# Identification of a crystal with a target ionisation energy among sheets that contain antimony

The question to be answered is which of 10 sheets that contain antimony has an ionisation energy of 4.634 eV, within 0.050 eV. The ionisation energy is calculated for one candidate at a time with PBEsol+D3 in GPAW 26.7.0. The crystal structures had been relaxed with PBE+D3(BJ) before these calculations were made.

Earlier calculations give the band gap of the candidates, which is tabulated below.

| candidate | form | band gap (eV) |
|---|---|---|
| Sb2Te3 | 3 layers | 0.28 |
| Sb2Te2Se | 2 layers | 0.40 |
| BiSbI6 | 2 layers | 2.17 |
| Sb2S3 | 2 layers | 0.93 |
| BiSbS3 | single layer | 1.14 |
| Bi3SbTe6 | single layer | 0.94 |
| Bi2Sb4Te9 | single layer | 0.83 |
| BiSbTe2Se | turned 180°, Te over Sb | 0.50 |
| BiSbTeSe2 | parallel, Se over Se | 0.65 |
| Sb2Se3 | 4 layers | 0.73 |

Earlier results for sheets that contain antimony show that those with a larger band gap mostly have a higher ionisation energy. This is used to guide the choice of the next candidate.

1. A first calculation is made for BiSbTe2Se, giving 4.794 eV.
2. A value above the target calls for a crystal with a smaller band gap. The choice falls on Sb2Te2Se (0.40 eV), which yields 4.632 eV.

Since the target of 4.634 eV is met within the tolerance, this crystal is taken as the answer.